Here is the search for a minimum optical phonon frequency of 123 cm⁻¹, within 3 cm⁻¹, among 10 crystals that contain phosphorus. Each candidate was calculated in turn with PBEsol in VASP 6.6.1.

For each candidate, the bulk modulus is known from previous calculations:

```json
[
  {"candidate": "GaTlAsP", "structure": "Pmm2", "bulk modulus (GPa)": 61.7},
  {"candidate": "ScAlP2", "structure": "P4/mmm", "bulk modulus (GPa)": 101.0},
  {"candidate": "KPb2PCl2", "structure": "P-6m2", "bulk modulus (GPa)": 34.7},
  {"candidate": "SrCd2SbP", "structure": "P3m1", "bulk modulus (GPa)": 50.2},
  {"candidate": "NiP2", "structure": "Pa-3", "bulk modulus (GPa)": 165.2},
  {"candidate": "In4AsP3", "structure": "P3m1", "bulk modulus (GPa)": 63.4},
  {"candidate": "AgPN2", "structure": "I-42d", "bulk modulus (GPa)": 199.8},
  {"candidate": "Al5As3P2", "structure": "R3m", "bulk modulus (GPa)": 77.8},
  {"candidate": "ZnCuP", "structure": "half-Heusler", "bulk modulus (GPa)": 110.5},
  {"candidate": "Sr3PCl3", "structure": "Pm-3m", "bulk modulus (GPa)": 37.3}
]
```

The guide here was a trend from earlier results for crystals that contain phosphorus, in which a higher bulk modulus mostly comes with a higher minimum optical phonon frequency.

1. First up was KPb2PCl2, with a result of 42 cm⁻¹.
2. That is too low, so the next candidate needed a higher bulk modulus: ZnCuP, with 110.5 GPa. It gave 122 cm⁻¹.

This one fits, and the search ended after two runs.